**Selecting one of the crystals of four elements by its Debye temperature**

Goal: a Debye temperature of 214.5 K, within 10.0 K. Candidates: 11 crystals of four elements. Method: PET-MAD-S 1.6 in UPET, one candidate per run. The table lists the mean nearest-neighbour distance for each candidate. These values come from earlier calculations.

\begin{tabular}{lrr}
\hline
candidate & structure & mean nearest-neighbour distance (Å) \\
\hline
Zr2HfCN2 & P3m1 & 2.2848 \\
NbW2Si5Ge & I4mm & 2.6169 \\
SrPd2AsP & I4mm & 2.5941 \\
Ga2In4As3N3 & Cm & 2.2221 \\
Al4Cd2Se3S5 & Cm & 2.4765 \\
TiMoSi2Ge2 & F222 & 2.5560 \\
Ga3In3Sb5As & Cm & 2.6221 \\
Nb2Si2CN & P4mm & 2.0306 \\
NaCuICl & P4/mmm & 2.7723 \\
Cs2CdPbCl6 & Fm-3m & 2.8899 \\
LaScInN3 & I4mm & 2.2194 \\
\hline
\end{tabular}

In crystals of four elements, mean nearest-neighbour distance and Debye temperature mostly move in opposite directions: a larger mean nearest-neighbour distance goes with a lower Debye temperature. Earlier results show this, and we use it here.

We calculate Nb2Si2CN first. It gives 569.4 K.

Above the target. Next candidate: NbW2Si5Ge, with a larger mean nearest-neighbour distance of 2.6169 Å. Result: 572.2 K.

This is further from the target, not closer. So mean nearest-neighbour distance does not explain everything. The search continues after NbW2Si5Ge. Since the result is too high, we choose a crystal with a larger mean nearest-neighbour distance. This is Cs2CdPbCl6, at 2.8899 Å. Its result is 177.8 K.

A straight line through the last two results puts the target at a mean nearest-neighbour distance of about 2.8645 Å. Of the remaining candidates, NaCuICl comes nearest (2.7723 Å). It gives 215.6 K.

So this is the crystal we were looking for.